The aim is to find the biaxial strain in the (111) plane that gives BaTiO3 (cubic perovskite) a mean nearest-neighbour distance of 2.200 Å, to within 0.002 Å. We run calculations with PBE in VASP 6.6.1 to find it. The runs are limited to -1.2, 0, +1.2 and +2.4 %.

We begin with a run at +1.2 %. It gives 2.194 Å. The result was too low, so the setting had to change. From physics, stretching a crystal usually moves its atoms apart. This points to +2.4 %, which gave 2.204 Å. The search ends without a match. The target is 2.200 Å. The results for +1.2 % and +2.4 % lie on either side of it, but neither is close enough. The best is +2.4 %, which gave 2.204 Å. Linear interpolation puts the target at about +1.9 %.